This page records a search among 11 crystals that contain tantalum for an elastic constant C11 of 347 GPa (tolerance 8 GPa). Each candidate was calculated individually with SevenNet-l3i5 as implemented in SevenNet.

The table below gives, for each candidate, the volume per atom obtained in earlier calculations.

| candidate | volume per atom (Å³) |
|---|---|
| Ta2BP (R-3m) | 14.15 |
| TaPbNO2 (P4/mmm) | 13.59 |
| ScTaSi2O8 (I-4m2) | 10.65 |
| Ti3Ta3Al2C4 (P3m1) | 13.14 |
| K2TaNbS6 (P4/mmm) | 23.09 |
| BaTaAsO2 (P4/mmm) | 17.94 |
| TaC (zinc blende) | 14.13 |
| Na2TaNbO6 (P4/m) | 12.38 |
| Ba2TiTaO6 (P4/mmm) | 13.75 |
| TaNbC (P3m1) | 14.19 |
| TaV2MoCN3 (P3m1) | 9.91 |

For crystals that contain tantalum, earlier results indicate that the elastic constant C11 is mostly lower where the volume per atom is larger. The choice of candidates follows this tendency.

The search begins with BaTaAsO2, which gives 269 GPa. As the result falls short of the target, the search moves to a smaller volume per atom. The next candidate, TaNbC (14.19 Å³), yields 352 GPa. Since the value is within the tolerance, this crystal is identified as the one sought, and no further candidates need to be examined.